Na2O (antifluorite): setting the minimum direct gap by pressure

The question is which pressure brings the minimum direct gap of Na2O (antifluorite) to 2.5 eV, within 0.1 eV. Calculations with rev-vdW-DF2 in CP2K answer it. Runs are possible only at 0, 2.5, 5 and 7.5 GPa.

The search starts at 0 GPa. The result is 1.9 eV. The first setting lay at the edge of the range. The resulting value was too low. The search could only continue in one direction. It continued with 5 GPa. The value there is 2.3 eV.

The linear estimate from the last two runs is about 7.5 GPa. The closest setting on offer is 7.5 GPa. The result is 2.5 eV. The value falls inside the tolerance. The search took three runs in all.